The question is which of 15 point defects in crystals that contain oxygen reaches a change in volume per atom of 2.2 %, within 0.2 %. I compute the candidates one by one with PET-OMat-S in UPET.

From earlier calculations, I already have the distance to the site's neighbours for every candidate:

| candidate | crystal structure | defect | mean distance to neighbours (Å) |
|---|---|---|---|
| Ti3VO8 | Pm | Cl-doped, cell of 24 atoms | 2.414 |
| ZnSiO3 | R32 | B-doped, cell of 40 atoms | 2.110 |
| YCuO2 | R-3m | Mg-doped, cell of 28 atoms | 1.891 |
| NbAlO4 | C2/m | S-doped, cell of 48 atoms | 2.219 |
| ScAlGa2O6 | R3 | Hg-doped, cell of 40 atoms | 2.354 |
| CuAgO | Cmme | Pb-doped, cell of 24 atoms | 2.445 |
| Al2O3 | R3m | Zn-doped, cell of 35 atoms | 1.969 |
| Ag3AsO4 | P-43n | Si-doped, cell of 32 atoms | 1.664 |
| NaNiO2 | C2/m | 12.5% N | 1.926 |
| MgZnAl4O8 | Cm | In-doped, cell of 28 atoms | 2.196 |
| Li2TaNbO6 | R3 | Mo-doped, cell of 40 atoms | 1.997 |
| HfO2 | P2_1/c | Bi-doped, cell of 24 atoms | 2.294 |
| Cu2As2O7 | C2 | 16.7% Ag | 2.170 |
| Sr2HfRuO6 | I4/m | 8.33% Cl | 2.390 |
| Li3MnO2F2 | Cmmm | Pt-doped, cell of 32 atoms | 2.011 |

I chose candidates with this in mind: among point defects in crystals that contain oxygen, earlier results show that the change in volume per atom is mostly larger where the distance to the site's neighbours is larger.

I start with Hg-doped ScAlGa2O6, whose change in volume per atom comes out at 4.9 %.

To bring the value down, I pick B-doped ZnSiO3, with a smaller distance to the site's neighbours (2.110 Å), and get 2.1 %.

With this result, the search is complete. This is the crystal I was after.